## Finding the pressure that gives Sn3N4 (Fd-3m) the wanted density

This search looks for the pressure that brings the density of Sn3N4 (Fd-3m) to 7.508 g/cm³, within 0.020 g/cm³, using PBE in VASP. Calculations are available at 0, 3, 6, 9 and 12 GPa and at no other settings.

First run at 3 GPa gives 7.290 g/cm³.
Current result too low, and pressure raises the density, so the search moves to 9 GPa. Result: 7.518 g/cm³.
Close enough to 7.508 g/cm³, and the search stops here.